The aim is to find the strain along [001] under uniaxial stress that gives Li4SiGeO6 (Cm) a uniaxial stress of -2.48 GPa, to within 0.30 GPa. Runs with PBEsol in VASP 6.6.1 settle the question. Runs are available only at the following settings: -2.4, -1.2, +1.2 and +2.4 %.

Starting at +1.2 %, the calculation gives 1.33 GPa. Going to -2.4 % is the natural next step, because the value is too high and more stretching needs more tensile stress. The run at -2.4 % gives -2.40 GPa. That is within the tolerance of the target, so the search ends after two runs in total.